The question was which biaxial strain in the (001) plane brings the density of FeAuTeO (Cmme) to 8.708 g/cm³, give or take 0.010 g/cm³. I answered it with PBE runs in the unnamed plane-wave code. The calculations can only be done at -2.25, -1.5, -0.75 and 0 %, so those are the values to pick from.

At 0 %, the result was 8.510 g/cm³. So far the value is too low. Since stretching a crystal usually lowers its density, the next setting should be -1.5 %. It gives 8.705 g/cm³. This lies within the tolerance of the target. The search took two runs.